### Search for the biaxial strain in the (0001) plane that gives Co6WMo (P-6m2) the wanted in-plane stress

At which biaxial strain in the (0001) plane does the in-plane stress of Co6WMo (P-6m2) reach 5.68 GPa, within 0.60 GPa? This was determined with PBEsol calculations in VASP 6.6.1. Runs are restricted to -1, -0.5, +0.5 and +1 %.

The first run, at -0.5 %, gives -3.17 GPa.

The value obtained so far is too low. Since more stretching needs more tensile stress, the next run uses +1 %, which gives 5.83 GPa.

This lies within the tolerance, so the search ends here.

An interpolation between the runs places the exact value of 5.68 GPa at roughly +0.975 %.